Using HSEsol in the unnamed plane-wave code, we calculate the density of states near the Fermi level of one candidate at a time, looking among 10 crystals that contain tungsten for one that gives 0.43 states/eV per atom within 0.01 states/eV per atom. Here is the mean atomic mass of each candidate, known before the search begins.

| candidate | structure | mean atomic mass (u) |
|---|---|---|
| HfTaWC3 | Imm2 | 96.6 |
| CoW | Pmma | 121.4 |
| TiW2CN2 | Cm | 75.9 |
| TaW2CN2 | Cm | 98.1 |
| CoW | CsCl type | 121.4 |
| Nb4WC2N3 | P-6m2 | 62.2 |
| W6Si2Ge | P-62m | 136.9 |
| CoW | R-3m | 121.4 |
| WMoN | Imma | 97.9 |
| NbW2CN2 | Cm | 83.4 |

A useful pattern from earlier results: among crystals that contain tungsten, a higher mean atomic mass mostly comes with a higher density of states near the Fermi level. We will use this as a guide.

Our first calculation is for HfTaWC3, with a result of 0.27 states/eV per atom.

To bring the value up toward the target, we try CoW (CsCl type), with a higher mean atomic mass of 121.4 u. The result is 0.43 states/eV per atom.

We are now close enough to the target of 0.43 states/eV per atom, and this crystal is the one we wanted.